The task is to find, among 17 films that contain mercury, one with a band gap of 0.819 eV within 0.080 eV. Each candidate is calculated in turn with PBEsol in Quantum ESPRESSO 7.5. Known mean nearest-neighbour distances of the candidates, from earlier calculations, are listed below.

```
candidate          crystal structure                    film  mean nearest-neighbour distance (Å)
Li2Au3Hg3(111)                     –  9 Å, Hg at the surface                                 2.78
Hg5Te3Se2(11-20)                 R3m                   4.5 Å                                 2.66
Hg2P3Cl(001)                    C2/c                   3.7 Å                                 2.36
CdNiHg2Pb2(11-20)               R-3m                   9.3 Å                                 2.69
Cd2HgTe2Se(11-20)               P3m1                   4.5 Å                                 2.66
Ca3AgHg(100)                       –  8 Å, Ag at the surface                                 3.00
Hg3Te2Se(11-20)                 P3m1                   4.5 Å                                 2.67
Cd4HgTe5(100)                   Imm2                   9.2 Å                                 2.77
Ca3Hg2(100)                   P4/mbm                   4.2 Å                                 3.06
CaHgI2F2(11-20)                 R-3m                   3.9 Å                                 2.39
Hg5Se2S3(11-20)                  R3m                   6.4 Å                                 2.51
HgCdTe2(100)                  Pmn2_1                   9.2 Å                                 2.77
Hg3Te2S(11-20)                  P3m1                   4.5 Å                                 2.61
HgSe(10-10)                   P3_121                   6.1 Å                                 2.52
CdHg2S3(11-20)                  P3m1                   8.3 Å                                 2.47
ZnHgSe2(11-20)                  P3m1                   6.2 Å                                 2.45
HgTe(10-10)                   P3_221                  13.0 Å                                 2.71
```

Since earlier results for films that contain mercury mostly pair a larger mean nearest-neighbour distance with a smaller band gap, this trend directs the search.

The first candidate is Hg3Te2S(11-20), with a band gap of 1.250 eV. Since the value is too high, the search moves to a larger mean nearest-neighbour distance. The choice is HgTe(10-10) (2.71 Å), which gives 0.841 eV. This is the crystal that was looked for, so the search ends here.